**Searching point defects in crystals that contain silicon for a wanted maximum gap near the Fermi level**

The task was to find a crystal with a maximum gap near the Fermi level of 1.198 eV, within 0.100 eV, among 12 point defects in crystals that contain silicon. Calculations used r2SCAN in VASP 6.6.1, one crystal after another. The table shows the distance to the site's neighbours of the candidates, as found in earlier calculations.

```
candidate,crystal structure,defect,mean distance to neighbours (Å)
Si5Ge6Sn,Pm,"Al-doped, cell of 24 atoms",2.451
Si3Sn,P-4m2,"Ga-doped, cell of 32 atoms",2.406
Hf2Si3C5,P3m1,"Y-doped, cell of 40 atoms",2.252
Si3Bi2O9,P6_3/m,"Se-doped, cell of 28 atoms",2.241
SiGeSn2O8,Cmmm,"In-doped, cell of 48 atoms",2.126
Si10GeSn,Cm,"Al-doped, cell of 36 atoms",2.432
Si7Sn,P-4m2,"Ga-doped, cell of 32 atoms",2.401
Si3Ge2,R-3m,"P-doped, cell of 30 atoms",2.367
Si3Ge5Sn2,C2,6.67% C,2.132
BeSiAs2,I-42d,"S-doped, cell of 32 atoms",2.281
Si13Ge3,R3m,"As-doped, cell of 32 atoms",2.445
Si5GeN8,Cc,"C-doped, cell of 28 atoms",1.815
```

Among point defects in crystals that contain silicon, a larger distance to the site's neighbours had mostly gone with a smaller maximum gap near the Fermi level in earlier results. We used this to choose.

1. A first calculation on As-doped Si13Ge3 gave a maximum gap near the Fermi level of 0.319 eV.
2. Below the target. A crystal with a smaller distance to the site's neighbours was needed. We took S-doped BeSiAs2 (2.281 Å), which gave 1.097 eV.
3. Fitting a straight line to the last two results gave a distance to the site's neighbours of about 2.260 Å. The next run was on Y-doped Hf2Si3C5, with 2.252 Å. The value was 1.176 eV.

That was within the tolerance, so this crystal was the one sought. No more crystals were tried.